We searched 10 crystals that contain sulfur for a band gap of 3.098 eV (tolerance 0.090 eV), calculating one candidate after another with B3LYP in the unnamed code. Relaxation of the structures had been done with PBEsol ahead of these runs.

The table lists the known mean atomic mass of every candidate.

```
candidate	mean atomic mass (u)
NbAsS4 (I-4)	49
Mg3HgTe3S (Pmm2)	86
ZnHg4S5 (I-4m2)	103
Zn2Cd2SeS3 (P3m1)	66
NbInS4 (I-4)	56
Ag2SO4 (Fddd)	45
Zn3PbS4 (P3m1)	66
Cd3HgTe3S (Pmm2)	119
Li2SO4 (Fddd)	16
Sn2SeS3 (R-3m)	69
```

For crystals that contain sulfur, earlier results show that a higher mean atomic mass mostly goes with a smaller band gap. The choice of candidate follows this.

The first candidate is NbAsS4, with a band gap of 0.961 eV.

The result is below the target, so we moved to Li2SO4, whose mean atomic mass is lower at 16 u. It gives 8.493 eV.

The last two results, taken on a straight line, point to a mean atomic mass near 40 u. Next is Ag2SO4, closest at 45 u. It gives 3.202 eV.

The closest result was 3.202 eV, obtained for Ag2SO4. That is not close enough, as the results and the guiding rule indicate a mean atomic mass between 45 u and 49 u, and no candidate left untried lies in that range. The search therefore closes without a result.